The aim here is to find the biaxial strain in the (010) plane at which the mean nearest-neighbour distance of AlInSbN (Cm) reaches 2.1705 Å, within 0.0009 Å. The calculations use PET-MAD-S 1.6 in UPET 0.3.1. The settings available for the runs were -2, -1, 0, +1 and +2 %, and no others.

The search begins at 0 %, with a result of 2.1753 Å.
The value so far is too high. Since stretching a crystal usually moves its atoms apart, the next setting should lie on the side that corrects this, so we try -2 %, which gives 2.1654 Å.
Drawing a straight line through the last two results, we expect the target at about -1.0 %. The nearest setting we can use is -1 %. It gives 2.1702 Å.
With this result inside the tolerance, we can stop the search.